The density of AlCu (P-1) is to be brought to 5.55 g/cm³, within 0.01 g/cm³, by choosing the strain along [001] under uniaxial stress. Calculations use r2SCAN in VASP. Only the settings -2, -1, 0, +1 and +2 % are available for calculation.

A first calculation at 0 % gives 5.50 g/cm³. The last result was too low. The relevant physical fact is that stretching a crystal usually lowers its density. Accordingly, -2 % was chosen next. This run gave 5.55 g/cm³. The deviation from 5.55 g/cm³ is within the tolerance. In total, the search took two runs.